**Looking among crystals that contain nitrogen for one with a given volume per atom**

The aim is to find, among 12 crystals that contain nitrogen, a crystal whose volume per atom is 12.83 Å³ to within 0.20 Å³. Each candidate is calculated in turn with r2SCAN using the unnamed plane-wave code.

For all candidates the mean atomic mass is known in advance, as shown in the following table.

| candidate | structure | mean atomic mass (u) |
|---|---|---|
| B4AsN3 | Cm | 20.02 |
| HfN | NiAs type | 96.25 |
| Si3N4 | Fd-3m | 20.04 |
| Ge2SiN4 | Pm | 32.77 |
| B2AsN | I-42d | 27.64 |
| AlB2N3 | I-4m2 | 15.10 |
| ZrN | rock salt | 52.62 |
| BN | I-4m2 | 12.41 |
| GaN | zinc blende | 41.87 |
| B4As3N | Pmm2 | 35.25 |
| TaN | wurtzite | 97.48 |
| B3As2N | I-4m2 | 32.71 |

Earlier results for crystals that contain nitrogen show that those with a higher mean atomic mass mostly have a larger volume per atom, which helps guide the choice of the next candidate.

Starting with Si3N4, the calculation gives 8.25 Å³.

As the result lies below the target, the search continues with HfN, where the mean atomic mass is higher at 96.25 u, and obtains 11.61 Å³.

The result is too low, so a crystal whose mean atomic mass is higher comes next. That is TaN (97.48 u), which gives 12.95 Å³.

That matches the target of 12.83 Å³, and the search ends after three runs.